Target: a band gap of 3.35 eV for Mg4As2O9 (P-3c1), within 0.02 eV. The setting varied is biaxial strain in the (0001) plane, and each run is carried out with PBE in VASP. Only the settings -3.6, -2.4, -1.2 and 0 % are available for runs in this workflow.

The search begins with a run at 0 %. The result is 3.06 eV. With the first run at the limit of the range giving too low a value, the remaining settings all lie on one side of it. Of these, −1.2 % is taken next. The result is 3.23 eV.

Drawing a straight line through the two most recent points suggests about −2.0 %. The closest setting that can be used is −2.4 %, yielding 3.35 eV. This lies within the tolerance, so the search ends.